Locating the pressure at which TiGe2O6 (C222) attains a given lattice parameter a

We sought the pressure at which the lattice parameter a of TiGe2O6 (C222) reaches 5.416 Å to within 0.009 Å, using rigid-ion Morse calculations in LAMMPS 22 Jul 2025. Runs are available at 0, 2.5, 5 and 7.5 GPa and at no other settings.

We began at 2.5 GPa, which yielded 5.396 Å.

The value obtained so far was too low. Since pressure usually shortens the lattice parameters, the next run used 0 GPa, which gave 5.443 Å.

No setting met the tolerance. The target of 5.416 Å lies between the results for 0 GPa and 2.5 GPa, which are neighbouring settings, but neither result is close enough. The nearer of the two is 2.5 GPa, with 5.396 Å, and linear interpolation between them places the target at about 1.4 GPa.